Searching among crystals of three elements for a given mean nearest-neighbour distance

One of 10 crystals of three elements is wanted whose mean nearest-neighbour distance is 2.127 Å within 0.020 Å. The mean nearest-neighbour distance comes from LDA runs in CP2K, one crystal per run.

The mean atomic mass of each candidate is already known:

```
candidate          mean atomic mass (u)
Si4SnC5 (R3m)                      29.1
Ga2SbP (R3m)                       73.0
NaSi2N3 (Cmc2_1)                   20.2
AlGa5As6 (P31m)                    68.8
ScAlO3 (P6_3/mmc)                  24.0
Ge12SnC3 (Pm)                      64.1
GeSb2Se4 (I-4m2)                   90.3
Ca2MgN2 (Cc)                       26.5
ZnSn2O3 (C2/m)                     58.5
MgSnO3 (R-3)                       38.2
```

Among crystals of three elements, a higher mean atomic mass has mostly gone with a larger mean nearest-neighbour distance in earlier results, and the search uses this.

First run: ScAlO3, giving 1.982 Å. The value falls short of the target, so the next candidate has a higher mean atomic mass. MgSnO3, at 38.2 u, gives 2.017 Å. The linear estimate is a mean atomic mass of about 82.8 u. Of the remaining candidates, GeSb2Se4 comes closest with 90.3 u, and it gives 2.773 Å. Above the target. Next is ZnSn2O3, whose mean atomic mass is lower at 58.5 u, with a result of 2.086 Å. From the last two results, a linear estimate puts the target near a mean atomic mass of 60.4 u. The next candidate is therefore Ge12SnC3, with 64.1 u. It gives 2.136 Å. It meets the target 2.127 Å, and the search ends with this crystal.